The question here is which pressure gives ZnO (wurtzite) a density of 5.76 g/cm³, within 0.02 g/cm³. We calculate the density with PET-OMat-S, using UPET 0.3.1. Only the settings 0, 4, 8 and 12 GPa are open to us for calculations.

We begin with a run at 0 GPa, which gives 5.44 g/cm³. So far the result is too low. We know that pressure raises the density. This points to 4 GPa, which yields 5.61 g/cm³.

A linear estimate from the last two points puts the target at about 7.5 GPa. The closest setting available is 8 GPa, and it yields 5.75 g/cm³. The search stops here, with three runs in total, because this value matches 5.76 g/cm³ closely enough.